Finding the strain along [001] under uniaxial stress that gives Ti3CoPd2Ge3 (Amm2) a chosen transverse strain

For Ti3CoPd2Ge3 (Amm2), we look for the strain along [001] under uniaxial stress at which the transverse strain equals -0.669 % within 0.070 %. Each run uses r2SCAN in the unnamed code. Our calculations admit no settings other than -2, -1, +1 and +2 %.

The first run, at +1 %, gives -0.323 %.

The value so far is too high. Since a crystal that is stretched in one direction usually shrinks across it, the next run moves to +2 %, which gives -0.667 %. This meets the target -0.669 % within the tolerance and ends the search after two runs.